### Screening of crystals of space group Pmm2 for a target Debye temperature

A Debye temperature of 698.0 K, within 10.0 K, is the target for a search among 14 crystals of space group Pmm2. Each candidate is calculated in turn with PET-OMat-S in UPET 0.3.1.

Earlier calculations give the mean nearest-neighbour distance of every candidate, as listed in the following table.

| candidate | mean nearest-neighbour distance (Å) |
|---|---|
| NiCuIrRu | 2.56 |
| MnFeNiPd | 2.57 |
| TaCrMo2P4 | 2.43 |
| Ti2NbAl3Co2 | 2.59 |
| CdHgSeS | 2.62 |
| LaYNi2C4 | 1.86 |
| MnFe2Ni5Pd4 | 2.59 |
| Mn2Fe3Ni3 | 2.48 |
| CoCu2RhIr2 | 2.58 |
| Ni3Ag3Sn2 | 2.74 |
| NiIrRu2 | 2.61 |
| FeCuAuPt | 2.67 |
| MgCdSeS | 2.54 |
| TaNb3N4 | 2.24 |

A trend is known from earlier results for crystals of space group Pmm2: a larger mean nearest-neighbour distance mostly goes with a lower Debye temperature. It is applied here to guide the choice.

Calculation of the first candidate, Mn2Fe3Ni3, yields 465.6 K. As the last value lies below the target, TaNb3N4, with a smaller mean nearest-neighbour distance of 2.24 Å, follows. It yields 700.6 K. The crystal sought is thereby found, and no further candidates are examined.